## Exercise: adjusting the pressure to set the maximum atomic spin moment of CrCd2O4 (I4/mmm)

Using VASP with PBE, we search for the pressure at which the maximum atomic spin moment of CrCd2O4 (I4/mmm) equals 1.690 μB within 0.006 μB. Calculations are possible at 0, 5, 10 and 15 GPa, but not at any setting in between.

At 0 GPa, the first calculation gives 1.813 μB. At the extreme setting the value is too high. With no setting further out to try, the search has to continue on the opposite side, and 10 GPa is the next candidate. Its result is 1.754 μB. We are getting closer but have not yet reached the target. A run further on, at 15 GPa, gives 1.691 μB. That is within the tolerance, so the search finishes after three runs.